The target is a mean nearest-neighbour distance of 2.4703 Å for Na2O (antifluorite), with an accepted deviation of 0.0200 Å. The required share of O replaced by S is found from a series of r2SCAN+rVV10 calculations in VASP. Runs are restricted to the settings 0, 25, 75 and 100 %.

The initial setting is 0 %, for which the calculation gives 2.3686 Å. With the first run made at a limit of the range and its value too low, settings on only one side are left for consideration. 25 % is selected next. The result is 2.4651 Å. The target is thereby met within the tolerance, so no further runs are made.